Target density for SrO (rock salt): search over share of Sr replaced by Mg

At which share of Sr replaced by Mg does the density of SrO (rock salt) reach 4.71 g/cm³, within 0.07 g/cm³? Calculations with PBE in SIESTA answer this. Only the settings 0, 25, 50, 75 and 100 % are available for runs.

Starting at 100 %, the result is 3.41 g/cm³.

The first run was made at an end of the range, and its value falls short of the target. This leaves settings on one side only, and 75 %, run next, gives 3.75 g/cm³.

The last two runs give a linear estimate of about 4 %, so the next run is at 0 %, the nearest available setting. It gives 4.88 g/cm³.

Since the results at 0 % and 75 % bracket the target, 50 % is tried next and gives 4.12 g/cm³.

The target lies between the results at 0 % and 50 %, so the next run is at 25 %, between them. It gives 4.51 g/cm³.

The target 4.71 g/cm³ lies between the results for the neighbouring settings 0 % and 25 %, but neither is within the tolerance. The closest is 0 %, with 4.88 g/cm³. A straight line between the two results reaches the target at about 11 %.

The following table gives every run in order of execution.

| share replaced (%) | density (g/cm³) |
|---|---|
| 100 | 3.41 |
| 75 | 3.75 |
| 0 | 4.88 |
| 50 | 4.12 |
| 25 | 4.51 |